Among 9 crystals of space group Pm-3m, a crystal with a longitudinal speed of sound of 6.7 km/s, within 0.1 km/s, is sought. Each candidate is calculated in turn with rev-vdW-DF2 using CP2K 2026.2.

Previously calculated values of mean nearest-neighbour distance are as follows.

```
candidate,mean nearest-neighbour distance (Å)
Sc3GaSi,2.676
Ta3InC,2.345
Sc3InC,2.452
Sc3GaGe,2.706
Ti3InC,2.292
Pb4TeS3,3.109
Pb4Te3S,3.244
Na4HF3,2.330
Sc3GaC,2.412
```

In earlier results for crystals of space group Pm-3m, the longitudinal speed of sound is mostly lower when the mean nearest-neighbour distance is larger. This relation is used to select the next candidate. For Ta3InC, the first candidate, the longitudinal speed of sound comes out as 3.9 km/s. With the result too low, the search turns to a smaller mean nearest-neighbour distance. Ti3InC, with 2.292 Å, gives 6.8 km/s. The search ends here, since this crystal meets the target within the tolerance.